Setting thickness of a film with (11-20) faces to obtain a target minimum direct gap for GaAgO2 (R-3m)

The question was which thickness of a film with (11-20) faces gave GaAgO2 (R-3m) a minimum direct gap of 0.844 eV, within 0.010 eV. It was answered with calculations using LDA in CP2K 2026.2. Before these calculations, the structures had been relaxed with r2SCAN. Calculations could be carried out only at 4.5, 6, 7.5 and 9 Å.

At 7.5 Å, the first run gave 0.643 eV.

The result was too low. With only one point, the direction was unknown, so 6 Å was tried next, and it gave 0.783 eV.

The last step had gone the right way but not far enough, so the next run was made at 4.5 Å, further on. It gave 0.838 eV.

This was within the tolerance of the target, and the search ended after three runs.

The complete set of runs, in the order they were submitted, is given in the table that follows.

\begin{tabular}{lr}
\hline
thickness (Å) & minimum direct gap (eV) \\
\hline
7.5 & 0.643 \\
6 & 0.783 \\
4.5 & 0.838 \\
\hline
\end{tabular}